## Identifying, among crystals of three elements, a crystal with a specified mean nearest-neighbour distance

To find a crystal with a mean nearest-neighbour distance of 2.6154 Å, within 0.0500 Å, among 12 crystals of three elements, the candidates are calculated successively with revPBE+D3(BJ) in GPAW 26.7.0.

The following table lists the candidates together with their known mean atomic mass.

| candidate | mean atomic mass (u) |
|---|---|
| MgAl2C2 (P-3m1) | 20 |
| CsLuS2 (R-3m) | 93 |
| Al4SeS3 (P3m1) | 35 |
| RbLuS2 (R-3m) | 81 |
| Zn2TeS (P-4m2) | 73 |
| Cd4SeS3 (P-43m) | 78 |
| Cs2BrF (R-3m) | 91 |
| KLuS2 (R-3m) | 70 |
| Ga2PN (P3m1) | 46 |
| BeHgS2 (P-4m2) | 68 |
| Cs2IF (R-3m) | 103 |
| Ga2AsP (Pmn2_1) | 61 |

Among crystals of three elements, a higher mean atomic mass has in earlier results mostly gone together with a larger mean nearest-neighbour distance. The search draws on this tendency.

MgAl2C2 is calculated first and gives 2.0875 Å. Being too low, this value points to a crystal with a higher mean atomic mass. Ga2AsP, with 61 u, is calculated next and gives 2.3877 Å. The result lies below the target. A candidate with a higher mean atomic mass is therefore selected, namely Cd4SeS3, at 78 u, and its calculation yields 2.5389 Å. A straight line through the last two results places the target at a mean atomic mass of about 87 u. Of the remaining candidates, Cs2BrF comes closest, with 91 u, and gives 3.2734 Å. A straight line through the preceding two results meets the target at a mean atomic mass of approximately 79 u. The candidate closest to this is RbLuS2, with 81 u, and it yields 2.8394 Å. On the basis of the results obtained so far and the criterion that guided the search, the desired crystal would be expected to have a mean atomic mass between 78 u and 81 u. None of the remaining candidates falls within this interval, and the search therefore ends without a match. The closest result was that of Cd4SeS3, at 2.5389 Å.